To find the biaxial strain in the (001) plane at which HfMo2O8 (C2/c) has an in-plane stress of -2.26 GPa (within 0.40 GPa), I ran PBEsol calculations in VASP. We can run the calculations at -2, -1, +1 and +2 % and at no other setting.

The first run, at -2 %, gives -4.62 GPa. So far the value is too low. The next setting follows from the fact that more stretching needs more tensile stress, which points to +1 %. Its result is 1.96 GPa. Drawing a straight line through the last two results gives roughly -0.9 %. The next run is at -1 %, the nearest available setting, and gives -2.20 GPa. That meets the target within the tolerance, and the search ends there.